Calculations with PBE in VASP 6.6.1 are used to determine the biaxial strain in its plane at which the mean nearest-neighbour distance of TlBr (single layer) equals 3.09 Å, within 0.01 Å. Runs can be performed at 0, +0.8, +1.6 and +3.2 %, and at no other setting.

Starting at 0 %, the calculation returns 3.14 Å. The first run used the extreme setting at one end of the available range, and its value was already too high. Only settings on one side of it could therefore bring the value down, and the next run used +0.8 %, which gave 3.13 Å. A straight line through the last two runs reaches the target at about +4.00 %. The nearest available setting is +3.2 %, which gives 3.09 Å. The deviation from the target is within the tolerance. The search therefore ends.